## Selecting from crystals of space group P-6m2 that contain selenium on the basis of formation energy

Among 8 crystals of space group P-6m2 that contain selenium, we seek one with a formation energy of -0.35 eV/atom to within 0.02 eV/atom, calculating the formation energy with PBE+D3(BJ) in VASP for one candidate at a time.

The candidates are listed below together with their volume per atom, as obtained in earlier calculations.

| candidate | volume per atom (Å³) |
|---|---|
| VW2MoSe8 | 19.68 |
| GaInSe2 | 26.75 |
| ZrTeSe | 26.67 |
| HfTeSe | 26.41 |
| ZnPbSe2 | 30.79 |
| Ga2SeS | 22.85 |
| TiTeSe | 23.28 |
| InSe | 29.32 |

Among crystals of space group P-6m2 that contain selenium, previous calculations show that a larger volume per atom generally accompanies a higher formation energy. The selection is informed by this correlation.

The first candidate, VW2MoSe8, gives a formation energy of -0.62 eV/atom. With the value too low, a larger volume per atom is sought, and TiTeSe (23.28 Å³) is selected. It returns -0.77 eV/atom. The result for TiTeSe moved away from the target, contrary to the rule of thumb, indicating that the volume per atom alone does not determine the outcome. The search therefore continues. Since the result lies below the target, the next candidate should have a larger volume per atom. The choice is ZnPbSe2 (30.79 Å³), giving -0.34 eV/atom. The target is reproduced within the tolerance, and this crystal is accordingly selected.